# Screening crystals that contain lanthanum for a target bulk modulus

The question is which of 12 crystals that contain lanthanum reaches a bulk modulus of 65 GPa, with a tolerance of 4 GPa. Candidates are calculated individually with PBE in the unnamed code.

The table lists the formation energy of each candidate, taken from earlier calculations.

```json
[
  {"candidate": "LaSiGe", "structure": "I-4m2", "formation energy (eV/atom)": -0.66},
  {"candidate": "LaAl3Hg", "structure": "I4mm", "formation energy (eV/atom)": -0.40},
  {"candidate": "KLaSn2O6", "structure": "Pmm2", "formation energy (eV/atom)": -2.08},
  {"candidate": "La2Si3N4O3", "structure": "P-42_1m", "formation energy (eV/atom)": -2.06},
  {"candidate": "LaY3O6", "structure": "Pm", "formation energy (eV/atom)": -3.46},
  {"candidate": "KLaHf2O6", "structure": "P4/mmm", "formation energy (eV/atom)": -3.22},
  {"candidate": "LaMgBiSb", "structure": "P4/nmm", "formation energy (eV/atom)": -0.71},
  {"candidate": "La2SiGeO7", "structure": "Cm", "formation energy (eV/atom)": -2.85},
  {"candidate": "La2ZrHfO7", "structure": "Imma", "formation energy (eV/atom)": -3.51},
  {"candidate": "NaLaZr2O6", "structure": "Cmmm", "formation energy (eV/atom)": -3.13},
  {"candidate": "La2NiS4", "structure": "I4/mmm", "formation energy (eV/atom)": -1.51},
  {"candidate": "Cs2LaYZn2Te6", "structure": "C2/m", "formation energy (eV/atom)": -1.14}
]
```

The candidates are crystals that contain lanthanum. For such crystals that contain lanthanum, earlier results link a higher formation energy with a lower bulk modulus in most cases. The choice relies on this link.

Cs2LaYZn2Te6 is calculated first and gives 16 GPa. The result is too low, so the next candidate has a lower formation energy: KLaSn2O6, at -2.08 eV/atom. It gives 129 GPa. On a linear estimate, the target corresponds to a formation energy of about -1.55 eV/atom. Among the candidates not yet tried, La2NiS4 is closest with -1.51 eV/atom. Its result is 64 GPa. This is within the tolerance. The search ends after three runs with this crystal.